The goal is to find, among 17 crystals that contain titanium, a crystal whose mean nearest-neighbour distance is 2.12 Å to within 0.02 Å. The mean nearest-neighbour distance was computed with PET-OMat-S in UPET, candidate by candidate. Known mean atomic mass for all candidates:

| candidate | mean atomic mass (u) |
|---|---|
| TiTaAl6 (C2/m) | 48.84 |
| TiNb4CN4 (R3m) | 48.75 |
| Ti4CN3 (R-3m) | 30.69 |
| Ti2Co3Mo3 (Amm2) | 70.05 |
| TiS2 (Fd-3m) | 37.33 |
| KLaTi2O6 (P4/mmm) | 36.97 |
| SrTiNi2Sb2 (R3m) | 82.73 |
| ZrTiO4 (P-4m2) | 33.85 |
| Ti4FeCo3 (Im-3m) | 53.01 |
| Zr2HfTi4NbSi8 (Pmm2) | 54.37 |
| Ti2Si3Sn2C3 (R3m) | 45.34 |
| Ti4Co3IrSb4 (P-43m) | 87.29 |
| TiNb2CN2 (P-6m2) | 45.62 |
| Y3Ti5CdSi6 (P31m) | 52.46 |
| HfTiN2 (P2/m) | 63.59 |
| Ti4Al2BiSb (Pmmm) | 72.02 |
| ZrHf2TiSi4 (Pmm2) | 76.05 |

What helps here is that, in earlier results for crystals that contain titanium, a higher mean atomic mass has mostly come with a larger mean nearest-neighbour distance. So the mean atomic mass can guide which one to check.

1. The first candidate is Ti2Co3Mo3, and its mean nearest-neighbour distance comes out at 2.54 Å.
2. That's above the target. Next is Ti2Si3Sn2C3, whose mean atomic mass is lower at 45.34 u, and it gives 2.15 Å.
3. That's too high, so next is a crystal with a lower mean atomic mass: TiS2, at 37.33 u. It gives 2.43 Å.
4. TiS2 went in the opposite direction to what the mean atomic mass suggested, so the mean atomic mass is only a rough guide. Since the result is above the target, I picked a crystal with a lower mean atomic mass, Ti4CN3 with 30.69 u, and got 2.13 Å.

It's within the tolerance, so this is the one. Total: four runs.